Calculations with PBEsol, run in GPAW, are used to locate the strain along a shortest lattice vector under uniaxial stress at which the band gap of HfS2 (single layer) comes to 1.07 eV, with a tolerance of 0.01 eV. Geometries were taken from an earlier relaxation with PBE. Calculations are available at -2, -1, 0, +1 and +2 % and at no other settings.

Starting at 0 % gives a value of 1.16 eV. Because one result cannot indicate the direction, and this one lies above the target, a second point at +1 % is calculated. It comes out at 1.18 eV. Going in the opposite direction, to -2 %, gives 0.98 eV, since the previous step had led the wrong way. Drawing a straight line through the two latest points, one expects the target at roughly -0.6 %. At -1 %, the nearest setting available, the calculation gives 1.07 eV. This lies within the tolerance of the target, and the search ends after four runs.